The question was at which pressure the volume per atom of Fe3Pt (Cu3Au type) reaches 13.512 Å³, within 0.040 Å³. We answered it with RPBE calculations in GPAW. Calculations could be set up at 0, 3, 6, 9 and 12 GPa and at no other settings.

A first run was made at 9 GPa and gave 12.857 Å³. Because pressure lowers the volume per atom and the last result was too low, the next setting followed directly: 6 GPa. Its run gave 13.055 Å³.

The last two runs, joined by a straight line, pointed to about −0.9 GPa. The next run was at 0 GPa, the nearest available setting, and gave 13.522 Å³. This was close enough to 13.512 Å³, which ended the search after three runs.

Below, the runs described so far are listed in the order they were carried out.

```
pressure (GPa)  volume per atom (Å³)
9                             12.857
6                             13.055
0                             13.522
```